For Si4C (I-4m2) we are looking for the share of Si replaced by Sb that gives a distance to the site's neighbours of 2.50 Å, with a tolerance of 0.01 Å. The calculations use PBEsol in VASP 6.6.1. Keep in mind that runs are possible only at 0, 2.5, 6.25 and 12.5 %, and at no other setting.

The first run is at 0 %, and it gives 2.28 Å. Since the first run sat at one end of the range and its value was already too low, there is only one direction left to go. So we move to 2.5 %, which gives 2.48 Å. The direction was right, the step was too small. So we continue to 6.25 % and get 2.50 Å. That is within the tolerance of the target, so the search ends here.

Laid out in order, the runs look like this.

```
share replaced (%)  mean distance to neighbours (Å)
0                                              2.28
2.5                                            2.48
6.25                                           2.50
```